The aim here is to find the biaxial strain in the (10-10) plane at which HfMoN2 (P-3m1) has a volume per atom of 10.919 Å³, to within 0.020 Å³. The runs were done with PBE in the unnamed code. Calculations are available only at the following settings: -1.6, -0.8, 0, +0.8 and +1.6 %.

Starting from 0 %, the first result is 11.031 Å³.

The value so far is too high. Since stretching a crystal usually gives it more volume, the next setting to try is -0.8 %, which gives 10.918 Å³.

The search is finished: the result lies within the tolerance, reached in two runs.

An interpolation between the runs puts the point where the value equals 10.919 Å³ at about -0.793 %.